Using PBEsol in VASP, we look for the strain along [0001] under uniaxial stress at which SrBi2O6 (P-31m) reaches a transverse strain of -0.491 %, allowing 0.060 % either way. The available settings are -3, -1.5, +1.5 and +3 %, and no others can be run.

The first run, at -1.5 %, gives 0.279 %. Running +1.5 % next gives -0.271 %. The choice of side comes from the fact that a crystal that is stretched in one direction usually shrinks across it, and the value before it was too high. A linear estimate based on the last two runs lands at about +2.7 %. The run at the nearest setting, +3 %, gives -0.527 %. The target of -0.491 % is met within the tolerance, and the search ends here.